To see at which biaxial strain in the (001) plane Cd2Co3Cu3N2 (P-4m2) attains a mean nearest-neighbour distance of 2.1033 Å, within 0.0004 Å, we run a sequence of calculations with PBE in the unnamed code. It is worth stating the constraint explicitly: the only settings available for runs are 0, +0.8, +1.6 and +2.4 %.

We begin at +1.6 % and obtain 2.1063 Å. The value so far is too high. Since stretching a crystal usually moves its atoms apart, the next setting should lie on the side this indicates, and so we take 0 %, which gives 2.0995 Å. If we draw a straight line through the last two points, it meets the target near +0.89 %. We take +0.8 %, the closest setting we have, and obtain 2.1033 Å. The result is close enough to the target of 2.1033 Å, and no further runs are needed.